Calculations with PBEsol in ABINIT serve to find the biaxial strain in the (111) plane at which the mean nearest-neighbour distance of ZnO (zinc blende) equals 1.945 Å within 0.001 Å. Runs could be performed at -3, -2, -1 and 0 % and at no other settings.

The search starts at −1 %, which gives 1.960 Å. It is known that stretching a crystal usually moves its atoms apart. As the current value is too high, the next run uses −3 % and gives 1.945 Å. With this value inside the tolerance, no further runs are needed.